Using r2SCAN+rVV10 in the unnamed plane-wave code, we calculate the surface energy of 10 films that contain tantalum one after the other until one reaches 0.7 J/m² within 0.1 J/m².

The table below lists the mean nearest-neighbour distance for every candidate, taken from earlier calculations.

| candidate | crystal structure | film | mean nearest-neighbour distance (Å) |
|---|---|---|---|
| TaVO5(010) | P2_1/m | 5.6 Å | 1.7629 |
| SrTa2O6(10-11) | P-31m | 10.4 Å | 1.9663 |
| Hf2TaSi2(100) | P4/mbm | 13.6 Å | 2.5698 |
| LaTaO4(010) | P2/c | 17.0 Å | 1.9861 |
| YTaO4(110) | C2/c | 9.5 Å | 1.9530 |
| TaWC(11-20) | P3m1 | 6.1 Å | 2.0880 |
| Ta2Ni3(110) | P4/nmm | 6.6 Å | 2.4871 |
| TaGaO4(010) | P2/c | 11.2 Å | 1.8935 |
| LiTaO3(11-20) | R3c | 7.8 Å | 1.8964 |
| TaWMo(100) | I4mm | 7.9 Å | 2.6300 |

Earlier calculations on films that contain tantalum reveal a trend: the crystals with a larger mean nearest-neighbour distance mostly show a higher surface energy as well. The search follows this trend.

1. The first candidate is TaGaO4(010), and its surface energy comes out as 1.7 J/m².
2. Since the result exceeds the target, the next candidate has a smaller mean nearest-neighbour distance. We take TaVO5(010) (1.7629 Å) and find 0.7 J/m².

This is the crystal the search looks for, and the search ends after two runs.